From 10 crystals that contain oxygen, find one with a maximum zone-centre phonon frequency without LO shift of 1064.12 cm⁻¹, to within 10.00 cm⁻¹. Candidates are calculated singly with PET-MAD-S 1.6 in UPET.

Known mean nearest-neighbour distances of the candidates, from earlier calculations, are listed below.

```
candidate  structure  mean nearest-neighbour distance (Å)
MoTe2O9       P4/mmm                               1.8927
WTeO6         P4/mbm                               1.9019
Sc2TaBiO8        I-4                               1.9956
ZrHfTi2O8       Cmm2                               1.9737
Ba2CuClO2       R-3m                               2.3092
Li2NbBiO6        R-3                               1.9602
HfSiO4         F-43m                               1.6681
ReWMo2O12       Imm2                               1.7957
Zr2N2O        I4/mmm                               2.0442
PtSnO2          R-3m                               2.0723
```

Since earlier results for crystals that contain oxygen mostly pair a larger mean nearest-neighbour distance with a lower maximum zone-centre phonon frequency without LO shift, this trend directs the search. First comes Ba2CuClO2. Its maximum zone-centre phonon frequency without LO shift is 651.78 cm⁻¹. To bring the value up, WTeO6 is taken next, since its mean nearest-neighbour distance is smaller (1.9019 Å). The result is 1021.87 cm⁻¹. By a linear estimate from the last two results, the target lies at a mean nearest-neighbour distance near 1.8554 Å. Closest among the rest is MoTe2O9, at 1.8927 Å, which gives 929.60 cm⁻¹. This is a step in the wrong direction: MoTe2O9 does not follow the rule of thumb, showing that mean nearest-neighbour distance is not the only factor. The search continues. To bring the value up, ReWMo2O12 is taken next, since its mean nearest-neighbour distance is smaller (1.7957 Å). The result is 979.64 cm⁻¹. Below the target: a smaller mean nearest-neighbour distance is needed, and HfSiO4, at 1.6681 Å, gives 1064.84 cm⁻¹. The search therefore ends here, after five runs, with the crystal that reaches 1064.12 cm⁻¹.